## Screening films with (001) faces for a given surface energy

The aim of this search is a surface energy of 2.2 J/m² within 0.1 J/m² among 13 films with (001) faces. The surface energy of each candidate was calculated individually with PBEsol in GPAW 26.7.0. The table below gives the mean nearest-neighbour distance of every candidate, taken from earlier calculations.

\begin{tabular}{lrrr}
\hline
candidate & crystal structure & film & mean nearest-neighbour distance (Å) \\
\hline
GeSnO4(001) & P-42\_1m & 12.2 Å & 1.94 \\
Hf3Co2Ge3(001) & Cmcm & 19.7 Å & 2.49 \\
YAs(001) & rock salt & 14.6 Å & 2.84 \\
In(001) & fcc & 21.1 Å & 3.27 \\
HfO2(001) & rutile & 8.0 Å & 2.00 \\
AlAs(001) & rock salt & 15.8 Å & 2.58 \\
MgCuAs(001) & P4/nmm & 18.7 Å & 2.59 \\
ReTe2(001) & Pa-3 & 6.5 Å & 2.68 \\
AlCo(001) & P2\_13 & 4.5 Å & 2.34 \\
CoGe(001) & P2\_13 & 9.1 Å & 2.34 \\
TaGe2(001) & Fddd & 4.4 Å & 2.62 \\
Al2GaAs3(001) & Immm & 16.8 Å & 2.58 \\
Al(001) & fcc & 12.0 Å & 2.83 \\
\hline
\end{tabular}

Among films with (001) faces, a larger mean nearest-neighbour distance has mostly gone with a lower surface energy in earlier results, and I chose candidates accordingly.

The first candidate is Al(001), whose surface energy comes out as 1.1 J/m².

Because this is too low, I picked AlCo(001) next, with a smaller mean nearest-neighbour distance (2.34 Å). The calculation yields 2.2 J/m².

With this result, the crystal meets the target value 2.2 J/m², and no further candidates were needed.